Calculations with LDA in GPAW were used to find the share of Te replaced by Se giving WTe2 (single layer) a mean nearest-neighbour distance of 2.60 Å, within 0.01 Å. Runs were possible only at the following settings: 0, 37.5, 50, 87.5 and 100 %.

The first run, at 0 %, gave 2.71 Å. With the first run already at the end of the available settings and its result too high, only one side was left to search. The run at 37.5 % followed and gave 2.60 Å. The result fell within the tolerance, and no further runs were needed.